**Selecting from films that contain tellurium by electron affinity**

Goal: among 15 films that contain tellurium, find one with an electron affinity of 4.08 eV within 0.05 eV. Each candidate is calculated in turn with HSE06 using VASP. Relaxation of the structures had been done with PBE ahead of these runs. Listed below is the band gap for each candidate, taken from earlier calculations.

```
candidate          crystal structure                     film  band gap (eV)
Hg3TeSeS(11-20)                 P3m1                    4.5 Å            1.9
HfSiTe4(110)                  Cmc2_1                    7.6 Å            0.9
SnPb4Te4Se(100)                 Imm2                    9.1 Å            1.2
ZnTe(110)                zinc blende                    4.4 Å            3.2
Mg4TeSe3(11-20)                  R3m                    6.5 Å            3.1
MgCd2Te3(11-20)                 P3m1                    7.0 Å            2.5
GeSnSb2Te5(010)                   Cm                   12.4 Å            0.8
MgCd4TeS4(100)                 I-4m2                    8.6 Å            2.0
Na2Au2TeSe(010)                 Amm2                    9.3 Å            2.9
Pb5TeS4(010)                    C2/m                    6.5 Å            0.7
Ge2SnTe2Se(11-20)               P3m1                    8.5 Å            1.1
Ba2Te3(110)                   I4_1md                    4.7 Å            2.0
ZnBe3Te2S2(11-20)                R3m                    5.8 Å            2.4
Ge2PbTe3(11-20)                    –  13 Å, Pb at the surface            0.9
CdHgTeSe(11-20)                  R3m                    4.6 Å            2.3
```

The choice is guided by earlier results for films that contain tellurium: where the band gap is larger, the electron affinity is mostly smaller.

1. With GeSnSb2Te5(010) as the starting point, the result is 4.01 eV.
2. Since the result falls short of the target, Pb5TeS4(010) follows, with a smaller band gap of 0.7 eV, and yields 4.09 eV.

With a result matching 4.08 eV, this crystal is the one looked for. It took two runs.